Among 12 crystals that contain lutetium, one with a maximum zone-centre phonon frequency without LO shift of 539.2 cm⁻¹ within 30.0 cm⁻¹ is sought. Candidates are calculated one after the other with PBEsol using VASP. For each candidate, the mean nearest-neighbour distance has been determined in previous calculations, as summarised in the table below.

| candidate | structure | mean nearest-neighbour distance (Å) |
|---|---|---|
| LuHgSn | half-Heusler | 2.9360 |
| K2LuCuI6 | Fm-3m | 3.0589 |
| LuGa2Ni2 | I4/mmm | 2.4724 |
| KLuTe2 | R-3m | 3.1303 |
| LuYO3 | I4/mcm | 2.1612 |
| LuZn | CsCl type | 2.9743 |
| LuGaO3 | Cm | 1.8806 |
| Lu2Hf2O7 | Fd-3m | 2.0951 |
| LaLuCO | R3m | 2.4535 |
| Ba2LuTaO6 | Fm-3m | 2.2037 |
| LuY | CsCl type | 3.3732 |
| Ba2LuSbO6 | Fm-3m | 2.2062 |

In selecting candidates, use is made of the observation, based on earlier results for crystals that contain lutetium, that a larger mean nearest-neighbour distance is mostly associated with a lower maximum zone-centre phonon frequency without LO shift. Starting with LuGaO3, the calculated maximum zone-centre phonon frequency without LO shift is 785.4 cm⁻¹. The result is above the target, which points to a crystal with a larger mean nearest-neighbour distance. For Ba2LuSbO6, with a mean nearest-neighbour distance of 2.2062 Å, the value obtained is 756.3 cm⁻¹. To lower the result, a candidate with a larger mean nearest-neighbour distance is selected, namely LuGa2Ni2 (2.4724 Å). It yields 269.8 cm⁻¹. The result is below the target, which points to a crystal with a smaller mean nearest-neighbour distance. For LaLuCO, with a mean nearest-neighbour distance of 2.4535 Å, the value obtained is 530.4 cm⁻¹. The deviation from the target lies within the tolerance. This crystal is accordingly the one sought, found after four runs.